For Al4C3 (R-3m), the question is which biaxial strain in the (0001) plane yields a mean nearest-neighbour distance of 1.968 Å, within 0.001 Å. The answer is sought through PET-OMat-S calculations performed with UPET. The admissible settings are limited to -2.4, -1.6, -0.8 and 0 %.

The search begins at 0 %, which gives 1.975 Å.

At this stage the result is too high. It is known that stretching a crystal usually moves its atoms apart. The search therefore moves to −0.8 %, where the value is 1.968 Å.

With this result inside the tolerance, the search stops.